# Screening of crystals of two elements by formation energy

The aim was to find which of 12 crystals of two elements had a formation energy of -2.711 eV/atom, within 0.100 eV/atom. The formation energy was calculated for one candidate at a time with PBE in ABINIT. The table below lists the mean nearest-neighbour distance of each candidate, taken from earlier calculations.

| candidate | structure | mean nearest-neighbour distance (Å) |
|---|---|---|
| SrF2 | fluorite | 2.5327 |
| GaP | zinc blende | 2.3862 |
| In2O3 | Pbcn | 2.1696 |
| SiO2 | P6_222 | 1.6214 |
| W4Mo | I4/m | 2.7527 |
| Fe3Si | Cu3Au type | 2.5288 |
| Na3Sb | P6_3/mmc | 3.1430 |
| SiO2 | I4_1/amd | 1.7698 |
| LiF | rock salt | 2.0363 |
| CdS | NiAs type | 2.7635 |
| CdAu | NiAs type | 2.8214 |
| TaC | rock salt | 2.2376 |

The choice was guided by earlier results for crystals of two elements, in which a larger mean nearest-neighbour distance mostly went with a higher formation energy.

The search began with Fe3Si, which gave -0.242 eV/atom. The result was too high. Next came SiO2 (I4_1/amd), with a smaller mean nearest-neighbour distance of 1.7698 Å, which gave -2.539 eV/atom. Drawing a straight line through the last two results gave a mean nearest-neighbour distance of about 1.7130 Å. SiO2 (P6_222), at 1.6214 Å, was closest among those left and gave -2.761 eV/atom. This was the crystal that was sought, and the search stopped after three runs.